### Screening crystals that contain sulfur by band gap

Among 11 crystals that contain sulfur, we look for one whose band gap is 1.2 eV, to within 0.1 eV. Each candidate is calculated in turn with HSEsol, using VASP 6.6.1. The crystal structures had been relaxed beforehand with another method, PBEsol.

For every candidate the mean atomic mass is already known, and the table below lists it.

| candidate | mean atomic mass (u) |
|---|---|
| ScSnSbS4 (I-4m2) | 59.1 |
| Na3PSe2S2 (Fmm2) | 40.3 |
| BeS (zinc blende) | 20.5 |
| CuBiS2 (Pnma) | 84.2 |
| Zn3SeS2 (R3m) | 56.5 |
| Li2WSnS6 (R3) | 50.9 |
| Li6HS2I (C2) | 23.4 |
| AlInS3 (R3c) | 47.6 |
| HfTiSe2S2 (C2) | 74.7 |
| ZrHfSe2S2 (C2) | 82.0 |
| Y2PS (P4/mmm) | 60.2 |

The choice is guided by what earlier results show for crystals that contain sulfur: a higher mean atomic mass usually comes with a smaller band gap.

Starting with ZrHfSe2S2, we find a band gap of 2.3 eV.

Since the value is too high, the next candidate is CuBiS2, with a higher mean atomic mass of 84.2 u. Its result is 1.2 eV.

This is the crystal we sought: CuBiS2, with 1.2 eV, found after two runs.